The goal is a film height of 8.625 Å for Ge2PBr (single layer), within 0.006 Å, by adjusting the strain along a shortest lattice vector under uniaxial stress. The runs below were done with PBE in GPAW 26.7.0. Only the following settings can be run: -2.4, -1.2, 0, +1.2 and +2.4 %.

A first run at 0 % comes out at 8.652 Å. That is too high, and from one run alone it is not clear which way to go, so a second run is made at -2.4 %. It gives 8.711 Å. The linear estimate from the last two runs is about +1.1 %. The nearest setting I can use is +1.2 %, and it gives 8.624 Å. That counts as a match for the target, and the search is finished after three runs.